The question addressed here is what strain along [0001] under uniaxial stress gives Zn4Te3Se (R3m) a uniaxial stress of 1.2 GPa, allowing a deviation of 0.1 GPa. It is answered by calculations with PET-MAD-S 1.6 in UPET. Calculations are available only at -1.5, -0.75, +0.75 and +1.5 %.

The first run, at −0.75 %, gives −0.6 GPa. The result up to this point is too low. Given that more stretching needs more tensile stress, the setting +1.5 % is taken next, and it gives 1.2 GPa. The tolerance is satisfied with this run, which concludes the search after two runs.